# Search among films with (100) faces for a specified minimum direct gap

Which of 10 films with (100) faces has a minimum direct gap of 0.617 eV, within 0.100 eV? To answer this, candidates are calculated one after another using PBE in GPAW 26.7.0.

Earlier calculations give the following values of mean nearest-neighbour distance for the candidates.

| candidate | crystal structure | film | mean nearest-neighbour distance (Å) |
|---|---|---|---|
| CaTa2O6(100) | P4_2/mnm | 9.8 Å | 1.967 |
| AlGa2SbAs2(100) | I-4m2 | 4.2 Å | 2.473 |
| GeTe(100) | Pnma | 18.0 Å | 2.789 |
| YTeF(100) | P4/nmm | 8.1 Å | 2.554 |
| CaCdF4(100) | Pmmn | 3.9 Å | 2.244 |
| Al3AsP2(100) | I-4m2 | 5.9 Å | 2.383 |
| GaAlAs2(100) | C2 | 8.1 Å | 2.467 |
| AlIn2SbAs2(100) | Imm2 | 4.4 Å | 2.569 |
| Te5Se(100) | C2 | 17.5 Å | 2.751 |
| ZrHfO4(100) | I-4m2 | 6.0 Å | 1.997 |

The choice is guided by earlier results for films with (100) faces, in which a larger mean nearest-neighbour distance usually accompanies a smaller minimum direct gap.

1. YTeF(100) is taken first, and its minimum direct gap is 1.358 eV.
2. Since the result is above the target, Te5Se(100) is chosen next for its larger mean nearest-neighbour distance of 2.751 Å. Its result is 0.593 eV.

With this the search is complete after two runs: this is the crystal required.